## Searching crystals of space group Pm for a target formation energy

The aim is to find which of 12 crystals of space group Pm has a formation energy of −0.59 eV/atom to within 0.10 eV/atom. Candidates are taken one at a time and calculated with MACE-MPA-0 in MACE 0.3.16.

We start from results that are already available. Earlier calculations give the following values of mean nearest-neighbour distance for the candidates.

| candidate | mean nearest-neighbour distance (Å) |
|---|---|
| Cd8Te3Se2S3 | 2.6658 |
| CoIr5Si2Ge | 2.3656 |
| GdYH2O4 | 1.6369 |
| BaHf2PbO6 | 2.1888 |
| GaInP2 | 2.4492 |
| Mg4CdHgAs4 | 2.7287 |
| CdSiH2O4 | 1.4000 |
| CuSbTe2O8 | 1.9314 |
| Ba2SrCa3Hg4 | 3.3106 |
| HfSi2SnO8 | 1.8724 |
| Hf2Ti2CN | 2.1589 |
| Ni3PdSi3Ge | 2.3392 |

In crystals of space group Pm, as earlier results show, the formation energy is mostly higher when the mean nearest-neighbour distance is larger. This served as our guide in the search.

1. Our first candidate, Ba2SrCa3Hg4, gives a formation energy of −0.43 eV/atom.
2. The result is above the target. We therefore pick Mg4CdHgAs4, whose mean nearest-neighbour distance is smaller at 2.7287 Å, and obtain −0.37 eV/atom.
3. Against expectation, Mg4CdHgAs4 took us further from the target. The mean nearest-neighbour distance is clearly not the only factor, so we keep searching. To bring the value down, we take Cd8Te3Se2S3, which has a smaller mean nearest-neighbour distance (2.6658 Å). This gives −0.56 eV/atom.

This crystal is the one the search was after. Finding it took three runs in total.